This study identifies, by calculation, the biaxial strain in the (10-10) plane required for the strain normal to the plane of ZnS (P6_3mc) to equal 0.4 % within 0.1 %. All runs use PET-MAD-S 1.6 as implemented in UPET. The settings considered here are limited to -1, -0.5, +0.5 and +1 %.

At +1 %, the first run returns -0.8 %. The result to date is too low. It is established that a crystal that is stretched in a plane usually gets thinner across it, so the search continues with -0.5 %, for which a value of 0.4 % is obtained. The target is reproduced within the tolerance, and the search terminates at this point.